Target: an electron affinity of 2.19 eV within 0.10 eV, among 8 films with (001) faces that contain chlorine. Each candidate was calculated individually with PBEsol using Quantum ESPRESSO. The table below lists the band gap of each candidate as known from earlier calculations.

\begin{tabular}{lrrr}
\hline
candidate & crystal structure & film & band gap (eV) \\
\hline
KNaCl2(001) & – & 12 Å, Na at the surface & 4.6 \\
AgCl(001) & rock salt & 10.9 Å & 0.9 \\
Na5Br2Cl3(001) & C2/m & 12.8 Å & 4.5 \\
Rb2CaH3Cl(001) & – & 15 Å, Cl at the surface & 3.4 \\
BaCl2(001) & Pnma & 18.7 Å & 5.0 \\
NaAgCl2(001) & – & 11 Å, Na at the surface & 1.7 \\
NaAsClF5(001) & – & 8 Å, Cl at the surface & 3.6 \\
Cs2AgAuCl4(001) & – & 11 Å, Au at the surface & 1.5 \\
\hline
\end{tabular}

For films with (001) faces that contain chlorine, earlier results indicate that the electron affinity tends to be smaller when the band gap is larger. This was used to select the next candidate.

Starting with NaAsClF5(001), the electron affinity comes out as 4.51 eV. Since the value exceeds the target, BaCl2(001) was taken next because of its larger band gap of 5.0 eV. The result is 1.54 eV. The linear estimate from the last two results is a band gap of about 4.7 eV. The closest remaining candidate is KNaCl2(001), with 4.6 eV, and it yields 2.16 eV. This crystal meets the criterion, and the search stops here.